Which of these 9 crystals that contain ruthenium has a maximum zone-centre phonon frequency without LO shift of 418 cm⁻¹, to within 20 cm⁻¹? We find out by calculating candidates one after another with MACE-MPA-0 in MACE. For each candidate, the mean nearest-neighbour distance from earlier calculations is listed below.

```
candidate    structure  mean nearest-neighbour distance (Å)
Co4PdPt2Ru        P2/m                               2.6237
AlCoRuSn          P4mm                               2.6210
PtRu5            P-3m1                               2.6671
CeRu4P12          Im-3                               2.3729
Ta2CoRu         P4/mmm                               2.6810
La2ScRuO6        Fm-3m                               2.1692
Al5Ni2IrRu2       P4mm                               2.5449
BaCaRu2O6       P4/mmm                               2.1404
Ba3ZrRu2O9      P4/mmm                               2.2069
```

Earlier work on crystals that contain ruthenium gives a useful rule of thumb: larger mean nearest-neighbour distance, mostly lower maximum zone-centre phonon frequency without LO shift. That is what steers the next pick. Our first run is on PtRu5, which gives 204 cm⁻¹. That is too low, so we move to a crystal with a smaller mean nearest-neighbour distance: CeRu4P12, at 2.3729 Å. It gives 411 cm⁻¹. That matches the target of 418 cm⁻¹, and the search ends with this crystal.